Goal: find the biaxial strain in the (0001) plane at which Li2TaSbO6 (R3) has a mean nearest-neighbour distance of 1.9366 Å, within 0.0010 Å. We use LDA calculations in VASP. Values are available at -1, -0.5, 0, +0.5 and +1 %. Other settings have no entries.

The first run, at 0 %, gives 1.9488 Å.

The last value was too high. It is known that stretching a crystal usually moves its atoms apart. The next run therefore uses −1 %, and the result is 1.9362 Å.

That is within the tolerance. In total the search took two runs.

Interpolating between the runs gives about −0.968 % for exactly 1.9366 Å.